Question: at which share of Zn replaced by Mg does the volume per atom of ZnSe (zinc blende) reach 25.76 Å³, within 0.20 Å³? Answered by calculations with rev-vdW-DF2 in CP2K. Runs can be set up at 0, 25, 50, 75 and 100 %. Intermediate settings are not possible.

At 75 % the first run gives 26.26 Å³. With the value too high and only one run so far, the next run is at 50 %. It gives 25.32 Å³. Search ended without a match. The results for 50 % and 75 %, which are neighbouring settings, lie on either side of 25.76 Å³, both outside tolerance. 50 % is closest at 25.32 Å³. Interpolated setting for the target: about 62 %.